ZrPtSe3S (single layer): the biaxial strain in its plane is sought at which the minimum direct gap equals 0.92 eV within 0.01 eV. Runs use PBEsol in VASP. Runs are available only at -1.5, -0.75, 0, +0.75 and +1.5 %.

At 0 % the result is 0.97 eV. Since the value is too high and a single run gives no direction, the next run is at +0.75 %. Result: 0.99 eV. From a straight line through the two latest results, the target is expected near −1.87 %. At −1.5 %, the nearest setting available, the result is 0.91 eV. The target was 0.92 eV. This result is within tolerance, and the search stops here.